The task is to find the pressure at which Nb3Sb2 (R-3m) has a volume per atom of 20.92 Å³, within 0.06 Å³. The calculations are carried out with r2SCAN in VASP 6.6.1. The runs are restricted to 0, 1, 2 and 4 GPa, and no other settings can be used.

At 1 GPa, the first calculation gives 21.20 Å³.

The value so far is too high. Since pressure lowers the volume per atom, the next setting should be 2 GPa, which gives 21.04 Å³.

We are getting closer but have not yet reached the target. A run further on, at 4 GPa, gives 20.74 Å³.

The target of 20.92 Å³ lies between the results for 2 GPa and 4 GPa, which are neighbouring settings, but neither result falls within the tolerance. The closer of the two is 2 GPa, with 21.04 Å³. A straight line between the two results would reach the target at about 2.8 GPa.